The aim was to find the pressure at which Co3RuSi8 (R-3m) attained a change in volume per atom of -0.98 % within 0.10 %. Calculations were performed with PBEsol in CP2K 2026.2. Only the settings 2, 4, 6 and 8 GPa were available for the calculations.

A first calculation was performed at 4 GPa and yielded -2.03 %.

As the value lay below the target and its dependence on the setting was not yet known, a second point at 6 GPa was calculated. It gave -2.97 %.

Drawing a straight line through the last two points gave an estimate of about 1.8 GPa. The nearest available setting was 2 GPa, which gave -1.04 %.

This value fell within the tolerance, so the search was concluded after three runs.

The runs described above were made in the order shown below.

```
pressure (GPa)  change in volume (%)
4                              -2.03
6                              -2.97
2                              -1.04
```